## Tuning the elastic constant C12 of ScInN2 (R3m) by biaxial strain in the (0001) plane

Which biaxial strain in the (0001) plane brings the elastic constant C12 of ScInN2 (R3m) to 123.28 GPa, within 1.00 GPa? PBEsol calculations in Quantum ESPRESSO 7.5 are made at several settings to find out. Runs are available only at -1.6, -0.8, 0, +0.8 and +1.6 %.

The search starts at 0 %, which gives 113.66 GPa. The first value falls short of the target. A run at +0.8 % is needed to show the direction and yields 106.93 GPa. A straight line through the last two runs reaches the target at about -1.14 %. The nearest available setting, -0.8 %, gives 120.19 GPa. Since the target was not yet reached, the search goes further to -1.6 %, which gives 126.55 GPa. The target of 123.28 GPa falls between the results of the neighbouring settings -1.6 % and -0.8 %. No setting lies between them, and neither result is within the tolerance. -0.8 % gives the closest value, 120.19 GPa. Linear interpolation estimates the crossing at about -1.19 %.